## A screen of crystals that contain zirconium for a given formation energy

This record asks which of 11 crystals that contain zirconium has a formation energy of −2.9707 eV/atom, to within 0.1000 eV/atom. The formation energy is calculated for one candidate at a time with PBEsol in GPAW 26.7.0. Each candidate's mean atomic mass, known in advance, is as follows.

```json
[
  {"candidate": "ZrHf2C2N (P-3m1)", "mean atomic mass (u)": 81.04},
  {"candidate": "ZrFePb (Ima2)", "mean atomic mass (u)": 118.09},
  {"candidate": "ZrCu2Sb2 (P-3m1)", "mean atomic mass (u)": 92.37},
  {"candidate": "ZrTiSi2O8 (Pm)", "mean atomic mass (u)": 26.94},
  {"candidate": "Ba3ZrPb2O9 (P-3m1)", "mean atomic mass (u)": 70.77},
  {"candidate": "ZrHf4SnO12 (I222)", "mean atomic mass (u)": 61.99},
  {"candidate": "ZrHfPb2O6 (I4/m)", "mean atomic mass (u)": 78.01},
  {"candidate": "ZrAlCuAg (P4mm)", "mean atomic mass (u)": 72.41},
  {"candidate": "ZrHfO4 (P2_1/m)", "mean atomic mass (u)": 55.62},
  {"candidate": "ZrMo2 (cubic Laves)", "mean atomic mass (u)": 94.37},
  {"candidate": "ZrPt3Si4 (Pm)", "mean atomic mass (u)": 98.60}
]
```

The choice was guided by earlier results for crystals that contain zirconium: where the mean atomic mass is higher, the formation energy is mostly higher as well.

The search begins with ZrAlCuAg, whose formation energy comes out at −0.2109 eV/atom. Too high. Moving to a lower mean atomic mass, the search takes ZrTiSi2O8, at 26.94 u, which returns −2.9197 eV/atom. That matches −2.9707 eV/atom closely enough, so the search stops after two runs.